We look among 10 crystals of three elements for one whose maximum zone-centre phonon frequency without LO shift is 672 cm⁻¹, to within 10 cm⁻¹. Each candidate is calculated separately with r2SCAN in the unnamed code. From earlier calculations, the mean nearest-neighbour distance of each candidate is already known:

| candidate | structure | mean nearest-neighbour distance (Å) |
|---|---|---|
| Sc3InN4 | P4/mmm | 2.2378 |
| Cu3AsS4 | P-43m | 2.2739 |
| Zr2PC | P-3m1 | 2.4445 |
| LaLuO3 | Pnma | 2.2384 |
| ScInO3 | R3c | 2.0770 |
| ThFe2Si2 | I4/mmm | 2.4434 |
| ZrWC | P3m1 | 2.1936 |
| Al5AsN4 | I-4 | 1.9539 |
| ZrW3C4 | R-3m | 2.1961 |
| ZnGeO3 | R3c | 1.8922 |

Earlier results for crystals of three elements show that those with a larger mean nearest-neighbour distance mostly have a lower maximum zone-centre phonon frequency without LO shift. That guides the choice here.

LaLuO3 first. Its maximum zone-centre phonon frequency without LO shift is 634 cm⁻¹. The result is below the target, so we move to a smaller mean nearest-neighbour distance. ZrWC has 2.1936 Å and gives 615 cm⁻¹. The result for ZrWC moved away from the target, against the rule of thumb. So the mean nearest-neighbour distance is not all that counts. The search goes on. Since that is too low, we pick a crystal with a smaller mean nearest-neighbour distance, namely ScInO3 at 2.0770 Å. It gives 637 cm⁻¹. Too low, so we go to a smaller mean nearest-neighbour distance: Al5AsN4 (1.9539 Å), which gives 674 cm⁻¹. That settles it. This crystal is the one looked for.